Calculations with r2SCAN+SOC in the unnamed plane-wave code are carried out on 9 point defects in crystals that contain zinc, one at a time, to find one with a substitution energy of -1.02 eV, within 0.20 eV.

The table below lists the previously calculated distance to the site's neighbours for each of the candidates.

```
candidate	crystal structure	defect	mean distance to neighbours (Å)
Cu2ZnSnSe4	I-42m	Li-doped, cell of 40 atoms	2.50
Zn2Si2As3P	C2	S-doped, cell of 32 atoms	2.41
ZnSnAs2	I-42d	Pb-doped, cell of 32 atoms	2.70
ZnO	wurtzite	Te-doped, cell of 36 atoms	2.34
ZnCu2GeSe4	I-42m	In-doped, cell of 32 atoms	2.62
MgZn2Hg2Te5	I-4m2	Au-doped, cell of 50 atoms	2.73
Zn2GeSnN4	Pc	Sb-doped, cell of 32 atoms	2.01
Cu2ZnSnS4	I-4	Na-doped, cell of 32 atoms	2.57
ZnS	P6_3mc	W-doped, cell of 32 atoms	2.34
```

The selection of candidates is guided by earlier results for point defects in crystals that contain zinc, in which a larger distance to the site's neighbours mostly goes with a lower substitution energy. The search begins with S-doped Zn2Si2As3P. Its substitution energy is calculated to be 0.81 eV. The value lies above the target. The search therefore moves to Na-doped Cu2ZnSnS4, whose distance to the site's neighbours of 2.57 Å is larger, and obtains -1.12 eV. The value agrees with the target of -1.02 eV within the tolerance, so this crystal is the one being looked for.